**Selecting one of the crystals of three elements by its density**

Which of 11 crystals of three elements has a density of 5.56 g/cm³, within 0.20 g/cm³? The density is calculated for one candidate at a time with PBE in VASP. Known values of mean atomic mass for all candidates:

```
candidate          mean atomic mass (u)
Al4B3P (Pm-3m)                     21.4
Ga5As3N2 (C2/m)                    60.1
Tl3ICl2 (Amm2)                    135.2
MgZn3Te4 (P4/mmm)                  91.4
Mg5CdS6 (P2)                       35.5
NaGa2F3 (R-3m)                     36.6
Zn5Cd2Te (P-3m1)                   84.9
FePb2O4 (P-42m)                    76.3
Mo2Se2S (P-6m2)                    76.4
Os3ReTe (Pm-3m)                   176.9
CrNCl (P-6m2)                      33.8
```

The choice follows a trend from earlier results for crystals of three elements: where the mean atomic mass is higher, the density is mostly higher as well. The first calculation, for Zn5Cd2Te, gives a density of 7.02 g/cm³. The value is too high. Moving to a lower mean atomic mass, we take Ga5As3N2, whose mean atomic mass is 60.1 u, and obtain 5.71 g/cm³. After two runs, Ga5As3N2 reaches 5.71 g/cm³, close enough to 5.56 g/cm³.